This section determines the pressure that brings the lattice parameter c of CuSn3O4 (P4mm) to 8.700 Å, to within 0.040 Å, using r2SCAN+rVV10 as implemented in VASP. Calculations are available only at the settings 0, 1.5, 3 and 6 GPa.

The initial run is made at 0 GPa and gives 8.998 Å. It is established that pressure usually shortens the lattice parameters. Since the value so far is too high, the search moved to 3 GPa, where the calculation gave 8.505 Å. A linear estimate from the last two results places the target near 1.8 GPa. The closest setting that can be used is 1.5 GPa, and it yields 8.699 Å. Since this value is within the tolerance of the target value, no further runs are needed.